# Finding the pressure that gives Zn2TeSe (P3m1) a target band gap

The task is to find the pressure at which Zn2TeSe (P3m1) has a band gap of 1.60 eV, to within 0.01 eV. The calculations use HSE06@PBE in GPAW. The structures used here had already been relaxed with another method, PBEsol. Our choice is restricted to 0, 2, 4, 6 and 8 GPa, because these are the only settings at which a run can be done.

We start at 6 GPa and obtain 1.56 eV. Too low. With only one point we do not yet know which way to move, so we run at 2 GPa and get 1.44 eV. Drawing a straight line through the last two points, we expect the target at about 7.3 GPa. At 8 GPa, the nearest setting we can use, the result is 1.60 eV. Since this lies within the tolerance, we stop here.